The minimum direct gap of 14 crystals that contain nitrogen is calculated one candidate at a time, with PBEsol in VASP 6.6.1, until one reaches 0.6 eV within 0.1 eV. Structures were relaxed beforehand with PBE. Each candidate is listed with its known mean atomic mass:

| candidate | mean atomic mass (u) |
|---|---|
| Al4N3F3 (C2) | 21 |
| MgGeN2 (P2_1/c) | 31 |
| YAl2InN4 (P-42m) | 39 |
| YSc2AlN4 (R3m) | 33 |
| Ge5SnN8 (I-4) | 42 |
| Al2GaN3 (P3m1) | 28 |
| YAl2N3 (P3m1) | 31 |
| TiGe2N4 (R3m) | 36 |
| YSc4InN6 (C2) | 39 |
| Al2BN3 (P3m1) | 18 |
| Sc3Ga2N5 (I4/mmm) | 34 |
| YAlN2 (R3m) | 36 |
| AlGaIn2N4 (Pmm2) | 48 |
| ScInN2 (P4/mmm) | 47 |

The choice is guided by earlier results for crystals that contain nitrogen: a higher mean atomic mass usually comes with a smaller minimum direct gap.

For Al4N3F3, the first candidate, the minimum direct gap is 3.0 eV.

This is too high, so the next candidate has a higher mean atomic mass: Ge5SnN8, with 42 u. It gives 1.1 eV.

Drawing a straight line through the two most recent results points to a mean atomic mass of roughly 48 u. Among the candidates left, AlGaIn2N4 lies closest, at 48 u, and its calculation returned 0.4 eV.

The last two results, joined by a straight line, suggest a mean atomic mass of about 46 u. The nearest candidate still available is ScInN2 at 47 u. It gives 0.6 eV.

This is within the tolerance, and the search stops at this crystal after four runs.